Here the aim was a density of states near the Fermi level of 0.24 states/eV per atom, within 0.01 states/eV per atom, among 8 crystals of space group P-6m2. Each candidate was calculated in turn at the PBE level in VASP. Structural relaxation had been carried out beforehand with r2SCAN. The table below lists the known mean atomic mass of each candidate.

```
candidate  mean atomic mass (u)
ZrTa4N5                   88.51
Ta4NbN5                   88.67
Ta4VN5                    84.48
HfIn2CdO6                 61.65
In2CdSnO6                 55.68
Ta4WN5                    97.77
In2CdGeO6                 51.07
Ru9Mo                    100.56
```

Earlier results for crystals of space group P-6m2 show that those with a higher mean atomic mass mostly have a higher density of states near the Fermi level, and this trend guided the choice of candidates. The first candidate, In2CdSnO6, gives a density of states near the Fermi level of 0.09 states/eV per atom. With the value below the target, we turned to Ta4VN5, whose mean atomic mass is higher at 84.48 u, giving 0.07 states/eV per atom. For Ta4VN5, the value departs from the target despite the rule of thumb, showing that the mean atomic mass is not all that matters. We proceeded with the search. Next, Ta4WN5 was chosen for its higher mean atomic mass of 97.77 u, since the previous value was too low. It yields 0.24 states/eV per atom. This crystal is therefore the one sought, and the search ended after three runs.